Finding the biaxial strain in the (001) plane that gives MgZnTe2 (P-4m2) the phonon-limited hole mobility at 300 K in the strained plane we want

We want the biaxial strain in the (001) plane at which the phonon-limited hole mobility at 300 K in the strained plane of MgZnTe2 (P-4m2) reaches 165 cm²/(V s), within 7 cm²/(V s), and we find it with PBEsol calculations in Quantum ESPRESSO. Mobilities combine HSE06 bands (VASP) with GGA electron–phonon couplings (Quantum ESPRESSO). Here the calculations cover -4.5, -3, -1.5 and 0 % and no other settings.

We begin with 0 %, which gives 68 cm²/(V s). Starting at an end of the range, we get a value that is too low. That leaves one direction to search in. -3 % comes next and gives 166 cm²/(V s).

We now hit 165 cm²/(V s) within the tolerance, which finishes the search after two runs. We can interpolate between the runs to find where exactly 165 cm²/(V s) falls: at about -2.97 %.